# Setting the number of layers so that BeSnS2 (Cm) has the required minimum direct gap

Find the number of layers that brings the minimum direct gap of BeSnS2 (Cm) to 2.88 eV within 0.04 eV. Calculations use HSE06@PBE in GPAW 26.7.0. All structures were first relaxed using PBE+D3(BJ). Restrict the search to 1, 2, 3 and 4 layers, since these are the only settings at which runs can be carried out.

Starting at 2 layers, the calculation gives 3.22 eV. Too high, but the direction cannot be judged from one point. A second run at 1 layer gives 3.62 eV. Since the last step went the wrong way, 3 layers, on the opposite side, is tried next, giving 3.01 eV. Continuing in the same direction, at 4 layers the result is 2.87 eV. The result agrees with the target of 2.88 eV within the tolerance, so no further runs are needed.